Sought: the biaxial strain in the (10-10) plane at which the strain normal to the plane of Ti4AlInO2 (P-6m2) reaches 2.346 %, within 0.200 %. This is answered by calculations with CHGNet 0.3.0 in the chgnet package. The available settings are limited to -1.6, -0.8, +0.8 and +1.6 %.

First, +1.6 % is tried, giving -2.020 %. The value so far is too low. Since a crystal that is stretched in a plane usually gets thinner across it, +0.8 % was run next. It gave -1.034 %. A straight line through the two latest results meets the target at about -1.94 %. The setting -1.6 % is taken as nearest and gives 2.368 %. The target of 2.346 % is met within the tolerance. The search is complete after three runs.